This section searches 10 crystals of space group P6_3/mmc for one whose maximum zone-centre phonon frequency without LO shift is 133.50 cm⁻¹, within 20.00 cm⁻¹. Each candidate is calculated in turn with rev-vdW-DF2 in CP2K. The candidates are listed below together with their known mean atomic masses.

| candidate | mean atomic mass (u) |
|---|---|
| TaC | 96.5 |
| NbC | 52.5 |
| Au | 197.0 |
| KLiTe | 57.9 |
| VC | 31.5 |
| WTe2 | 146.3 |
| Ge | 72.6 |
| AlN | 20.5 |
| WS2 | 82.7 |
| TaSn | 149.8 |

Since earlier results for crystals of space group P6_3/mmc show that those with a higher mean atomic mass mostly have a lower maximum zone-centre phonon frequency without LO shift, the mean atomic mass of each candidate offered a guide to where its maximum zone-centre phonon frequency without LO shift would lie.

1. The first candidate is NbC, and its maximum zone-centre phonon frequency without LO shift comes out as 660.13 cm⁻¹.
2. This is too high, so a crystal with a higher mean atomic mass is next: TaSn, whose mean atomic mass is 149.8 u. It gives 223.41 cm⁻¹.
3. The result is too high. Turning to a higher mean atomic mass, the next candidate is Au (197.0 u), which gives 147.37 cm⁻¹.

This is the crystal sought, since its result meets the target of 133.50 cm⁻¹.